Find, with SevenNet-l3i5 in SevenNet, the strain along [11-20] under uniaxial stress that gives Si4Ge (R3m) a volume per atom of 21.018 Å³ within 0.020 Å³. The search is restricted to the settings -1.5, 0, +1.5 and +3 %.

First, at +3 %, the result is 21.314 Å³.

So far the value is too high, and stretching a crystal usually gives it more volume. This points to 0 %, giving 21.030 Å³. This is within the tolerance of the target, so the search ends.